**Setting the volume per atom of Ge3Sn2 (R-3m) by variation of biaxial strain in the (0001) plane**

Calculations (PET-OMat-S, UPET) are used to find at which biaxial strain in the (0001) plane the volume per atom of Ge3Sn2 (R-3m) equals 29.17 Å³, to within 0.07 Å³. Runs are possible only at the following settings: -1.6, -0.8, 0, +0.8 and +1.6 %.

At 0 %, 28.83 Å³ is obtained. Because stretching a crystal usually gives it more volume, and the value obtained so far is too low, the search was moved to +1.6 %. This run gave 29.59 Å³.

The linear estimate is about +0.72 %. Nearest setting: +0.8 %. Result: 29.21 Å³. This is within the tolerance, and the search ends.

The runs described above are tabulated below in order of execution.

| strain (%) | volume per atom (Å³) |
|---|---|
| 0 | 28.83 |
| 1.6 | 29.59 |
| 0.8 | 29.21 |